Search for a given mean nearest-neighbour distance among crystals of space group R-3m

The question addressed here is which of 9 crystals of space group R-3m has a mean nearest-neighbour distance of 2.82 Å, within 0.02 Å. The mean nearest-neighbour distance is calculated for one candidate at a time with LDA in SIESTA 5.4.2.

Each candidate's mean atomic mass has been determined previously and is shown below.

\begin{tabular}{lr}
\hline
candidate & mean atomic mass (u) \\
\hline
Ga2Te2Se & 94.7 \\
Pb4P2Te2S5 & 100.5 \\
Pb4Bi2Te2S5 & 127.9 \\
Al4NiPtRu2 & 70.5 \\
Ga3Pb2S2 & 98.2 \\
Sc2AlIn2N5 & 41.7 \\
PtRu & 148.1 \\
Zn2Al3InO8 & 32.5 \\
CdSnS2 & 73.8 \\
\hline
\end{tabular}

In crystals of space group R-3m, a higher mean atomic mass has usually been associated with a larger mean nearest-neighbour distance. This observation, limited to crystals of space group R-3m, guides the order in which candidates are examined. The first calculation concerns Ga2Te2Se and yields a mean nearest-neighbour distance of 2.72 Å. Because this value is below the target, the next calculation concerns Pb4P2Te2S5, whose mean atomic mass is higher, at 100.5 u. It returns 2.81 Å. The result matches the target of 2.82 Å, so this crystal is the one sought, found after two runs.